Which of 11 crystals of space group I4/mmm has a minimum direct gap of 1.9 eV, within 0.1 eV? Each candidate is calculated in turn. The calculations use LDA in GPAW. The geometries were not relaxed in these runs. They had been relaxed with r2SCAN before.

The table below gives the known mean atomic mass of each candidate.

```
candidate   mean atomic mass (u)
Sr2ZnN2                       54
Ba3PtO4                       84
Sr2HgN2                       81
MgC2                          16
Cs2PdI6                      126
Ta2O5                         63
Cs2SiCl2F4                    49
Zr2TiO6                       36
Sr2TiO4                       41
SrC2                          37
BaO2                          56
```

Among crystals of space group I4/mmm, a higher mean atomic mass mostly goes with a smaller minimum direct gap. Earlier results show this. The choice of candidate follows from it.

1. A first calculation for Cs2SiCl2F4 gives 5.1 eV.
2. This lies above the target. The search moves to a higher mean atomic mass. The candidate is Cs2PdI6 (126 u), and it gives 0.7 eV.
3. The result is below the target. So a crystal with a lower mean atomic mass comes next: Ba3PtO4, at 84 u. It yields 1.7 eV.
4. Drawn straight through the last two results, the line meets the target near 76 u in mean atomic mass. Sr2HgN2 comes nearest of the rest, at 81 u. The value is 0.9 eV.
5. The value for Sr2HgN2 lies further off than before. Other things besides the mean atomic mass matter. The search proceeds. We are below the target. We therefore move to a lower mean atomic mass. The candidate BaO2 has 56 u and gives 1.9 eV.

That is the crystal looked for. No further candidates are needed.